The target is an effective electron mass of 0.423 mₑ, with a tolerance of 0.030 mₑ, and the candidates are 12 sheets that contain tin. Their effective electron mass is calculated one by one with r2SCAN+rVV10 in VASP. The following table collects the minimum direct gap of every candidate, taken from earlier calculations.

```json
[
  {"candidate": "GeSn2Se3S3", "form": "single layer", "minimum direct gap (eV)": 0.9},
  {"candidate": "Ge5Sn3Se4S4", "form": "single layer", "minimum direct gap (eV)": 1.3},
  {"candidate": "SnSeS", "form": "2 layers", "minimum direct gap (eV)": 1.5},
  {"candidate": "SnBiSbTe4", "form": "single layer", "minimum direct gap (eV)": 0.9},
  {"candidate": "PtSnSe4", "form": "3 layers", "minimum direct gap (eV)": 1.0},
  {"candidate": "SnS2", "form": "5 layers", "minimum direct gap (eV)": 2.1},
  {"candidate": "Sn2SeS", "form": "3 layers", "minimum direct gap (eV)": 1.4},
  {"candidate": "MgSnP2S6", "form": "single layer", "minimum direct gap (eV)": 2.6},
  {"candidate": "Sn2SeS3", "form": "single layer", "minimum direct gap (eV)": 1.5},
  {"candidate": "GeSnS3", "form": "single layer", "minimum direct gap (eV)": 2.2},
  {"candidate": "HfSnO3", "form": "2 layers", "minimum direct gap (eV)": 3.7},
  {"candidate": "NbSn2BiO6", "form": "2 layers", "minimum direct gap (eV)": 2.5}
]
```

For sheets that contain tin, it is known from earlier results that the minimum direct gap and the effective electron mass mostly rise together: those with a larger minimum direct gap tend to have a larger effective electron mass. This served as a guide in choosing.

Starting with Sn2SeS, the calculated effective electron mass is 0.971 mₑ. This is too high, so a crystal with a smaller minimum direct gap is tried next: SnBiSbTe4, whose minimum direct gap is 0.9 eV. It gives 0.130 mₑ. By a linear estimate from the last two runs, the target lies at a minimum direct gap of about 1.1 eV. The calculation for the nearest remaining candidate, PtSnSe4 with 1.0 eV, gives 0.415 mₑ. The result agrees with the target of 0.423 mₑ within the tolerance, and the search among the crystals ends here.